We calculate the effective hole mass of HBr (Cmc2_1) with PBEsol+D3(BJ) in GPAW at several values of the biaxial strain in the (001) plane until it equals 1.29 mₑ within 0.01 mₑ. Each structure was first relaxed with r2SCAN+D3(BJ). Only the settings -2.4, -1.2, 0, +1.2 and +2.4 % are available for runs.

At 0 %: 1.24 mₑ.

This is too low. To find the direction, a second run at +1.2 % gives 1.29 mₑ. The target of 1.29 mₑ is met within the tolerance, and the search stops here.